## A target minimum direct gap among crystals of space group R-3c

Which of 13 crystals of space group R-3c has a minimum direct gap of 6.854 eV, within 0.200 eV? To find out, we run r2SCAN calculations in VASP 6.6.1, one candidate per run. One thing to keep in mind is that the structures were relaxed beforehand with a different method, PBEsol. Each candidate comes with a known mean atomic mass:

```
candidate	mean atomic mass (u)
Ga2S3	47
ZnCO3	25
AlBO3	17
AlInO3	38
YAlSe3	71
LiTaO3	47
ScBO3	21
InBO3	35
LiZn3SbO6	38
Ba4HfO6	75
LaGaO3	51
ScInO3	42
YScO3	36
```

So for crystals of space group R-3c, earlier results say the mean atomic mass and the minimum direct gap mostly move in opposite directions. A higher mean atomic mass tends to mean a smaller minimum direct gap, and we pick on that basis. First up is LiZn3SbO6, at 2.134 eV. The result lies below the target. The next candidate therefore has a lower mean atomic mass, namely AlBO3 at 17 u, and gives 6.923 eV. That matches 6.854 eV, so the search ends here after two runs.